For NaLi2TiCuSe4 (P-42m), the question is which pressure brings the lattice parameter c to 5.57 Å, within 0.01 Å. Runs with PBE in VASP settle it. Calculations are available only at the following settings: 0, 1, 2 and 4 GPa.

Starting at 0 GPa, we find 5.74 Å.

The value so far is too high. Since pressure usually shortens the lattice parameters, the next setting lies on the side that corrects this, and it is 2 GPa. It gives 5.65 Å.

A linear estimate from the last two runs places the target near 3.8 GPa. We take the nearest available setting, 4 GPa, and obtain 5.57 Å.

The result meets the target of 5.57 Å within the tolerance, which ends the search after three runs.